# The entropy at 298 K as a search criterion across crystals that contain palladium

The goal is an entropy at 298 K of 41.23 J/(K·mol of atoms), within 0.60 J/(K·mol of atoms). We test 15 crystals that contain palladium one by one, using PBEsol in Quantum ESPRESSO 7.5. The table lists the mean nearest-neighbour distance of each candidate, taken from earlier calculations.

```
candidate,structure,mean nearest-neighbour distance (Å)
TiAlPd2,Heusler,2.6759
ZrPdSi,Pnma,2.5592
LiPd2Si,Heusler,2.5450
PdS,P4_2/mmc,2.3137
ZrPd2Si2,I4/mmm,2.4695
LiMgCdPd,F-43m,2.7716
ScPd2Sn,Heusler,2.8106
Li2GaPd,F-43m,2.6013
LiPd2Ge,Heusler,2.5924
LiPd,WC type,2.6023
CuPd,CsCl type,2.5644
HfInPd2,Heusler,2.8143
AuPd,P4/mmm,2.8116
LiPd2Sn,Heusler,2.7071
YInPd2,Heusler,2.8958
```

Among crystals that contain palladium, those with a larger mean nearest-neighbour distance mostly have a higher entropy at 298 K, according to earlier results. The search uses this trend. First, ZrPd2Si2: the entropy at 298 K is 30.07 J/(K·mol of atoms). Below the target, the search moves to a larger mean nearest-neighbour distance and takes LiMgCdPd (2.7716 Å). This gives 33.08 J/(K·mol of atoms). Since this is too low, a crystal with a larger mean nearest-neighbour distance is taken next: YInPd2, with a mean nearest-neighbour distance of 2.8958 Å, which gives 43.67 J/(K·mol of atoms). A straight line gives about 2.8672 Å for the mean nearest-neighbour distance. Among the remaining crystals, HfInPd2 (2.8143 Å) is nearest. The result is 43.62 J/(K·mol of atoms). This is too high, so a crystal with a smaller mean nearest-neighbour distance is next: ScPd2Sn, with 2.8106 Å. It gives 41.59 J/(K·mol of atoms). The tolerance is met. The search is complete after five runs.